Calculations with HSE06@PBE in GPAW 26.7.0 were used to establish at which biaxial strain in the (100) plane the band gap of GeSe (Pnma) comes to 0.645 eV, with a tolerance of 0.040 eV. These calculations start from structures relaxed with a different method, rev-vdW-DF2. Of all conceivable settings, runs are possible only at -2.4, -1.6, -0.8 and 0 %.

The search was started at -2.4 %, where a value of 0.544 eV was obtained. The first run was made at the extreme end of the available settings, and its result was too low. Only settings on one side therefore remain, and -0.8 % was taken next. It gave 0.939 eV. Since the target is bracketed by the runs at -2.4 % and -0.8 %, the next run was placed at -1.6 %, giving 0.724 eV. Between -2.4 % and -1.6 %, two adjacent settings, the target of 0.645 eV is crossed, but neither result is close enough to it. The nearest value is 0.724 eV, for -1.6 %. By linear interpolation, the target would be reached at about -1.95 %.